### AlGa2InP4 (Amm2): adjusting share of Ga replaced by B to reach a given effective electron mass

I ask at which share of Ga replaced by B the effective electron mass of AlGa2InP4 (Amm2) reaches 0.20 mₑ, within 0.02 mₑ, and answer it with r2SCAN calculations in VASP. Calculations can be done at 0, 25, 50, 75 and 100 % and at no other settings.

Beginning with 25 %, I get 0.35 mₑ. The value is above the target. A single run does not tell me the direction, so I try 50 % next and get 0.45 mₑ. The direction was wrong. At 0 %, on the opposite side, the result is 0.21 mₑ. This is within the tolerance, so I stop here.